Calculations with rVV10 in VASP are run on one candidate at a time to find which of 10 crystals of space group I4/mmm has a band gap of 3.3 eV, within 0.1 eV. The crystal structures had been relaxed beforehand with PBEsol. The mean atomic mass of each candidate is already known and is listed below.

```
candidate   mean atomic mass (u)
In2Pb3O5F2                    81
K2MgCl2F2                     30
Tl2Pb3O5F2                    96
Ir2RuSi6                      73
Sr2ZrO4                       47
Ba2HfO4                       74
Co4Pt5                       135
V4Au5                        132
K2HgCl2F2                     55
V4Zn5                         59
```

Among crystals of space group I4/mmm, a higher mean atomic mass has mostly gone with a smaller band gap in earlier results. The choice follows this. The first candidate is V4Zn5, with a band gap of 0.0 eV. That is too low. The next candidate has a lower mean atomic mass: K2MgCl2F2 (30 u), which gives 4.6 eV. By a linear estimate, the target corresponds to a mean atomic mass of about 38 u. Of the remaining candidates, Sr2ZrO4 is closest at 47 u. Its result is 3.3 eV. That matches the target of 3.3 eV within the tolerance, so this is the crystal looked for, found after three runs.